We searched 13 crystals of three elements for one with a density of 9.12 g/cm³ (within 0.20 g/cm³). Candidates were calculated one after another with PET-OMAD-S in UPET.

For each candidate, the mean atomic mass was known beforehand:

| candidate | structure | mean atomic mass (u) |
|---|---|---|
| AlIn4Sb5 | Imm2 | 109.51 |
| CdNi3C | Pm-3m | 60.10 |
| HfNb3O8 | Pmmm | 48.77 |
| Si3SnC4 | P-43m | 31.38 |
| Ga3PO7 | R3m | 32.01 |
| Hf2VC3 | C2/m | 73.99 |
| NiPtSi4 | P4/mmm | 61.02 |
| Si3Ge2C5 | R3m | 28.96 |
| HfCo2Si2 | I4/mmm | 70.51 |
| GaInTe2 | P4/mmm | 109.94 |
| HfGeO4 | I-4m2 | 52.52 |
| Si5SnC2 | Cm | 35.39 |
| ZrSi5N8 | F-43m | 24.55 |

Earlier results had shown that, for crystals of three elements, the mean atomic mass and density mostly rise together, a higher mean atomic mass going with a higher density. This informed the choice.

The first candidate was Ga3PO7, and its density came out as 4.77 g/cm³. Too low. The next candidate, Hf2VC3, had a higher mean atomic mass of 73.99 u and came out at 11.11 g/cm³. A linear estimate gave about 60.81 u for the mean atomic mass. The closest candidate left was NiPtSi4, with 61.02 u, and it came out at 6.98 g/cm³. The last two results, on a straight line, pointed to a mean atomic mass of about 67.74 u. Among those left, HfCo2Si2 (70.51 u) was nearest. Its result was 9.02 g/cm³. This was the crystal we were looking for, so the search ended after four runs.